The question considered is which pressure brings the minimum direct gap of Al2GaInO6 (R3) to 5.082 eV, with a tolerance of 0.010 eV. It is answered by HSE06@PBE calculations in GPAW 26.7.0. The crystal structures were relaxed beforehand with PBE. The search is restricted to the computed settings, namely 0, 2, 4 and 6 GPa.

The run at 0 GPa, the first of the series, gives 4.793 eV. A value that is too low at the outermost setting leaves only one direction open. This was the outcome of the first run, and the search continued with 4 GPa, which gave 4.987 eV. A linear estimate from the last two results places the target near 6.0 GPa. The closest setting, 6 GPa, gives 5.076 eV. The result is close enough to 5.082 eV, so no further runs are needed. The search took three runs.

A complete list of the runs described above follows, arranged in the order of execution.

| pressure (GPa) | minimum direct gap (eV) |
|---|---|
| 0 | 4.793 |
| 4 | 4.987 |
| 6 | 5.076 |